## Finding the biaxial strain in the (001) plane that gives EuTe (rock salt) a target Fermi velocity

The aim is to find the biaxial strain in the (001) plane at which EuTe (rock salt) has a Fermi velocity of 1.57 ×10⁵ m/s to within 0.01 ×10⁵ m/s, using PBE in FLEUR. Only -3, -2, -1 and 0 % can be used as settings for the runs.

A first calculation at 0 % yields 1.50 ×10⁵ m/s.

The opening run used the end setting and fell short. Only one side of the range is left to try, so the next run uses -1 %, giving 1.54 ×10⁵ m/s.

A straight line through the last two runs reaches the target at about -1.8 %. The nearest available setting is -2 %, which gives 1.57 ×10⁵ m/s.

Close enough to 1.57 ×10⁵ m/s, so the search is complete.

The runs described above are listed below in the order in which they were carried out.

```
strain (%)  mean Fermi velocity (×10⁵ m/s)
0                                     1.50
-1                                    1.54
-2                                    1.57
```